### Finding the share of Hf replaced by Ti that gives ZrHf3O8 (P-42m) a chosen volume per atom

The question is which share of Hf replaced by Ti brings the volume per atom of ZrHf3O8 (P-42m) to 10.370 Å³, within 0.050 Å³. Runs with PBEsol in GPAW 26.7.0 are used to find it. Runs could be carried out at 0, 33.3, 66.7 and 100 % and at no other setting.

The first run, at 100 %, gives 10.004 Å³. The first run was made at an extreme setting. Its result was too low. This left only the settings on one side as candidates. The next choice was 33.3 %, which gave 10.660 Å³. The last two runs suggest, by a linear estimate, a setting of about 63 %. The closest available one is 66.7 %. It gives 10.350 Å³. This value is within the tolerance. The search ends after three runs.